# Searching crystals that contain lithium for a target density

Which of the 10 crystals that contain lithium reaches a density of 6.0 g/cm³, within 0.3 g/cm³, follows from calculations with PBE in VASP, run for one candidate at a time.

Below, the table shows the mean atomic mass of each candidate, available beforehand.

<table>
<tr><th>candidate</th><th>mean atomic mass (u)</th></tr>
<tr><td>LiCrF3 (cubic perovskite)</td><td>23.2</td></tr>
<tr><td>LiGaI2 (P4mm)</td><td>82.6</td></tr>
<tr><td>LiTa3O4 (Cmmm)</td><td>76.7</td></tr>
<tr><td>Li5SbO (P4/mmm)</td><td>24.6</td></tr>
<tr><td>Li3B4 (I4/mmm)</td><td>9.2</td></tr>
<tr><td>LiNbBr2 (P4/mmm)</td><td>64.9</td></tr>
<tr><td>Li2GeN (I4/mmm)</td><td>25.1</td></tr>
<tr><td>LiRe2H3 (P6/mmm)</td><td>63.7</td></tr>
<tr><td>LiAg (CsCl type)</td><td>57.4</td></tr>
<tr><td>Li3ZrN2 (P-3m1)</td><td>23.3</td></tr>
</table>

For crystals that contain lithium, earlier results link a higher mean atomic mass to a higher density in most cases. The choice of the next candidate follows this trend.

The first result, for LiRe2H3, is 11.9 g/cm³. Since the value lies above the target, the search picks LiCrF3, whose mean atomic mass of 23.2 u is lower. It gives 2.8 g/cm³. The value is too low, so LiAg, with a higher mean atomic mass of 57.4 u, comes next and gives 5.9 g/cm³. With this match, the search concludes after three runs.